Which share of Mg replaced by Zn gives MgO (rock salt) an entropy at 298 K of 18.78 J/(K·mol of atoms)? A result within 0.50 J/(K·mol of atoms) counts as a hit. Runs are made with PET-OMAD-S in UPET 0.3.1. Only a fixed set of settings is available. These are 0, 25, 50, 75 and 100 %.

We start at 75 %. The result is 21.35 J/(K·mol of atoms). This value is too high. One run does not show which way to go. So we make a second run at 25 %. It gives 16.24 J/(K·mol of atoms).

A straight line through the last two runs reaches the target at about 50 %. The nearest available setting is 50 %. It gives 18.73 J/(K·mol of atoms). The tolerance is met. The search took three runs in total.